# Setting the lattice parameter c of HfTi2GeO8 (P422) by adjusting the pressure

Which pressure brings the lattice parameter c of HfTi2GeO8 (P422) to 4.777 Å, within 0.006 Å? PET-OMat-S calculations in UPET give the answer. Calculations can be done at 0, 5, 10, 15 and 20 GPa and at no other settings.

At 10 GPa, the first run gives 4.805 Å.

Pressure usually shortens the lattice parameters. With the current value too high, the next setting is 15 GPa, which yields 4.778 Å. This is within tolerance of the target, so the search ends.